Pressure as a means of setting the lattice parameter a of Zn5Se2S3 (R3m)

The following runs, performed with PBEsol in the unnamed plane-wave code, seek the pressure that brings the lattice parameter a of Zn5Se2S3 (R3m) to 3.830 Å, with a tolerance of 0.003 Å. Calculations are available only at the following settings: 0, 1, 2 and 3 GPa.

Starting at 0 GPa, the value obtained is 3.862 Å. So far the result is too high. It is known that pressure usually shortens the lattice parameters. The search therefore moves to 2 GPa, which yields 3.828 Å. The result is within the tolerance, so no further run is needed. In total, two runs were made. An interpolation between the calculated points places the exact value of 3.830 Å at roughly 1.88 GPa.